# C (diamond): search over pressure for a target shear modulus

The question was at which pressure the shear modulus of C (diamond) came to 473.94 GPa, within 1.00 GPa. This was answered by PET-OMAD-S calculations in UPET 0.3.1. We could run the calculations at 0, 3, 6, 9 and 12 GPa, and at no other settings.

Run 1 was made at 0 GPa and gave 471.05 GPa.

The result of the first run, made at an end of the range of settings, was too low. That left only the settings on one side. 3 GPa was tried next and gave 476.13 GPa.

The search ended without a match. The target, 473.94 GPa, lay between the results for 0 GPa and 3 GPa, two neighbouring settings, yet both missed it by more than the tolerance. 3 GPa came closest at 476.13 GPa. Linear interpolation put the target at roughly 1.7 GPa.